Which of 12 crystals that contain aluminium has a Young's modulus of 301.0 GPa, within 10.0 GPa? I calculate the Young's modulus with r2SCAN in VASP 6.6.1, one candidate at a time.

I list below the formation energy of each candidate, as known from earlier calculations.

| candidate | structure | formation energy (eV/atom) |
|---|---|---|
| AlGa2As3 | I-4m2 | -0.514 |
| AlInB2N4 | P-4m2 | -0.617 |
| GaAlN2 | P3m1 | -1.177 |
| Al3GaSb4 | Pm | -0.238 |
| AlAgO2 | R-3m | -2.233 |
| AlGa2Ag3S6 | P31m | -0.610 |
| GaAl3As4 | Pm | -0.578 |
| AlMo | Cmmm | -0.162 |
| Al3SbAsP | Imm2 | -0.491 |
| AlIn2P3 | P3m1 | -0.469 |
| TiAl3N4 | Pm-3m | -1.468 |
| Hf3AlN | Cmcm | -1.092 |

For crystals that contain aluminium, a higher formation energy has mostly gone with a lower Young's modulus in earlier results, and this guided my choice.

The first candidate is AlMo, with a Young's modulus of 232.7 GPa. That is too low, so I take a crystal with a lower formation energy next: AlIn2P3, with -0.469 eV/atom. It gives 99.9 GPa. Contrary to the rule of thumb, AlIn2P3 took the value further from the target. The formation energy clearly does not decide everything, and I go on. Since the value is below the target, I choose TiAl3N4, whose formation energy is lower at -1.468 eV/atom. Its result is 512.2 GPa. The last two results, joined by a straight line, suggest a formation energy of about -0.956 eV/atom. I take Hf3AlN (-1.092 eV/atom) as the nearest candidate left and get 268.7 GPa. A straight line through the last two results puts the target at a formation energy of about -1.142 eV/atom. Of the remaining candidates, GaAlN2 comes nearest (-1.177 eV/atom), and it gives 304.3 GPa. This crystal meets the target of 301.0 GPa, which ends the search.